**Which strain along [001] under uniaxial stress gives the wanted band gap for BaSnO3 (cubic perovskite)**

Target: a band gap of 1.58 eV for BaSnO3 (cubic perovskite), within 0.01 eV. I vary the strain along [001] under uniaxial stress and calculate with r2SCAN, using VASP. The available settings are -1, -0.5, 0, +0.5 and +1 %, and nothing in between.

Starting point 0 %. Result: 1.55 eV.

Below the target. To find the direction, I add a run at +1 %. It gives 1.47 eV.

A linear estimate gives about -0.38 %. I take -0.5 %, the nearest setting, and get 1.58 eV.

That is within the tolerance, so I stop here.